# Finding the biaxial strain in the (100) plane that gives MgZnH4O4 (P2/m) a chosen strain normal to the plane

Which biaxial strain in the (100) plane gives MgZnH4O4 (P2/m) a strain normal to the plane of -0.67 % within 0.10 %? Runs with PBE+D4 in CP2K answer this. Only the settings -2.4, -1.2, +1.2 and +2.4 % are available for runs.

At -1.2 % the value is 0.60 %. +2.4 % comes next, because the value is too high and a crystal that is stretched in a plane usually gets thinner across it. It yields -1.20 %. A straight line through the last two results points to about +1.3 %. The nearest setting, +1.2 %, gives -0.60 %. The search is complete after three runs, as this result lies within tolerance.